At which share of In replaced by Al does the density of SrLiIn3P4 (P-43m) reach 3.9 g/cm³, to within 0.1 g/cm³? Calculations with PBE+D3 in CP2K 2026.2 answer the question. The available runs cover 0, 33.3, 66.7 and 100 % and nothing in between.

A first run at 33.3 % returns 3.5 g/cm³. This falls short of the target, but with only one result the direction is unclear. A second run at 66.7 % gives 3.0 g/cm³. Treating the change between the last two runs as linear, we expect the target near 7 %. The run at 0 %, the nearest available, gives 3.9 g/cm³. This lies close enough to the target to end the search.